Which of 12 films that contain mercury has an electron affinity of 4.271 eV, to within 0.030 eV? We calculate the electron affinity one candidate at a time with PBE in the unnamed code.

Earlier calculations give the mean nearest-neighbour distance for every candidate, as listed here.

```
candidate             crystal structure                    film  mean nearest-neighbour distance (Å)
ZnHg4S5(11-20)                      R3m                   4.2 Å                                 2.43
Hg5Te2S3(11-20)                     R3m                   4.4 Å                                 2.54
Cd3Hg2Se2S3(11-20)                  R3m                   4.3 Å                                 2.51
HgCdSe2(100)                     Pmn2_1                  11.0 Å                                 2.65
CdHgTeSe(11-20)                    P3m1                   4.6 Å                                 2.65
CdHg4TeSe4(010)                    Imm2                   4.5 Å                                 2.64
Cd2HgTe2Se(010)                    Imm2                   4.6 Å                                 2.71
ZnCdHgTe3(010)                        –  9 Å, Te at the surface                                 2.73
Zn2Cd2Hg2Te3Se3(010)                  –  9 Å, Se at the surface                                 2.63
MgHgTeSe(11-20)                     R3m                  13.5 Å                                 2.67
ZnHg2SeS2(11-20)                   P3m1                  10.4 Å                                 2.46
Zn2Hg2TeSe2S(11-20)                 R3m                  10.7 Å                                 2.49
```

Among films that contain mercury, a larger mean nearest-neighbour distance has in earlier results mostly gone with a smaller electron affinity, and we use this to pick the next candidate.

The first candidate is Zn2Cd2Hg2Te3Se3(010), and its electron affinity comes out as 4.545 eV. This is too high, so we go to a crystal with a larger mean nearest-neighbour distance: ZnCdHgTe3(010), whose mean nearest-neighbour distance is 2.73 Å. It gives 4.051 eV. That falls short. A crystal with a smaller mean nearest-neighbour distance is next, namely HgCdSe2(100) at 2.65 Å, giving 4.676 eV. A straight line through the last two points reaches the target at a mean nearest-neighbour distance near 2.70 Å. The best match left is Cd2HgTe2Se(010), with a mean nearest-neighbour distance of 2.71 Å, which gives 3.823 eV. Linear estimation from the last two results points to a mean nearest-neighbour distance of about 2.68 Å. Next is MgHgTeSe(11-20), closest at 2.67 Å, giving 4.263 eV. This crystal meets the target of 4.271 eV, so the search stops after five runs.